The goal is to find, among 16 crystals that contain vanadium, a crystal with a degree of spin polarisation near the Fermi level of 31.5 %. A deviation of 3.0 % is accepted. The degree of spin polarisation near the Fermi level of each candidate is computed separately with PBEsol in GPAW. Before these calculations, all structures had been relaxed with PBE+D3(BJ).

Below, the candidates are listed with their known mean atomic mass.

```
candidate         mean atomic mass (u)
VMoSe3S (P3m1)                   69.31
LiVBrN (P-6m2)                   37.95
ZrVSe2S2 (P-3m1)                 60.70
VMoSe2S2 (P3m1)                  61.49
VWSe2S2 (P3m1)                   76.14
VWSe2S2 (P-6m2)                  76.14
VBiS4 (P-6m2)                    64.69
Zr2VSe4S2 (C2/m)                 68.15
V2SeS3 (P3m1)                    46.17
HfVSe4 (C2/m)                    90.89
VSnSe2S2 (P3m1)                  65.29
VNiS4 (P-6m2)                    39.65
VCrS4 (P-6m2)                    38.53
VBiTe4 (P-6m2)                  128.39
VMoS4 (P-6m2)                    45.86
VWS4 (P-6m2)                     60.50
```

For crystals that contain vanadium, earlier results link the mean atomic mass and the degree of spin polarisation near the Fermi level. Where the mean atomic mass is higher, the degree of spin polarisation near the Fermi level is mostly higher. This guides the selection.

The calculation for LiVBrN comes first. It yields 9.5 %. The result falls short of the target. So we choose VWS4, whose mean atomic mass is higher at 60.50 u. Its result is 22.7 %. The value is below the target. The next candidate needs a higher mean atomic mass. VMoSe3S has 69.31 u and gives 32.7 %. This matches the target of 31.5 % within the tolerance. It is the crystal that was sought.